## Matching a wanted mean nearest-neighbour distance among crystals of two elements

The question is which of 13 crystals of two elements reaches a mean nearest-neighbour distance of 2.1459 Å, within 0.0300 Å. We answer it by calculating one candidate after the other with rSCAN in GPAW 26.7.0. We start from the mean atomic mass of the candidates, known in advance and given in the following table.

| candidate | structure | mean atomic mass (u) |
|---|---|---|
| ZnS | zinc blende | 48.72 |
| SiC | P6_3mc | 20.05 |
| Si7C | P-43m | 26.08 |
| PbBi | CsCl type | 208.09 |
| AlAs | rock salt | 50.95 |
| YGa2 | P6/mmm | 76.12 |
| GaAs | wurtzite | 72.32 |
| Na2Pt | P6_3/mmc | 80.35 |
| Si2Ge | P-3m1 | 42.93 |
| VCr | CsCl type | 51.47 |
| TaAs | WC type | 127.94 |
| In2Pt | antifluorite | 141.57 |
| FeO | rock salt | 35.92 |

To choose the next candidate, we use a trend seen in earlier results for crystals of two elements: where the mean atomic mass is higher, the mean nearest-neighbour distance is mostly larger as well. First we calculate AlAs and find 2.6291 Å. Too high, then, and so the next candidate should have a lower mean atomic mass. We take Si7C (26.08 u) and find 2.1306 Å. That is close enough to the target of 2.1459 Å, so this crystal is our answer.